How the thickness of a film with (100) faces can be chosen to give NbAsP (C2/m) a required work function

This section shows how the thickness of a film with (100) faces needed for a work function of 3.752 eV in NbAsP (C2/m) can be found by calculation. We accept a deviation of 0.002 eV and use r2SCAN in GPAW. It should be kept in mind that runs are possible at 4, 7.9, 11.9 and 15.8 Å and at no other settings.

A first calculation is made at 4 Å. The result is 4.332 eV. Since the first run sat at the edge of the available settings and its value was too high, the remaining settings all lie on one side. Of these, 11.9 Å is tried next and gives 3.751 eV. The value agrees with the target of 3.752 eV within the tolerance, which concludes the search after two runs.